# Screening crystals that contain gallium for a chosen Young's modulus

I looked among 11 crystals that contain gallium for a Young's modulus of 94 GPa, within 5 GPa. The Young's modulus was calculated for one candidate after another, with PBEsol in the unnamed plane-wave code.

For each candidate, the mean nearest-neighbour distance is already known from earlier calculations. I collect these values in the following table.

```
candidate              mean nearest-neighbour distance (Å)
Al3GaInAs5 (R3m)                                      2.47
Ga6Sb2AsP3 (Pm)                                       2.41
Al3GaP2N2 (P3m1)                                      2.03
GaInO3 (R-3)                                          1.99
Al2GaInSb4 (Pmm2)                                     2.67
Sc3Al3Ga2In3BN12 (P3)                                 1.90
Zn3Ga3Sb2AsS3 (Cm)                                    2.40
ScGaO3 (R-3)                                          1.97
GaInAs2 (P3m1)                                        2.50
Sc2GaCu (P4/mmm)                                      2.83
AlGa5N6 (P3m1)                                        1.93
```

I relied on a trend seen in earlier results for crystals that contain gallium: where the mean nearest-neighbour distance is larger, the Young's modulus mostly falls.

I started with GaInAs2, which gives 80 GPa. That is too low, so I turned next to a crystal with a smaller mean nearest-neighbour distance: Ga6Sb2AsP3, whose mean nearest-neighbour distance is 2.41 Å. It gives 104 GPa. The linear estimate from the last two results is a mean nearest-neighbour distance of about 2.45 Å. Among the remaining crystals, Al3GaInAs5 with 2.47 Å is nearest, and its result is 94 GPa. This is the crystal sought, with a value that matches 94 GPa within the tolerance.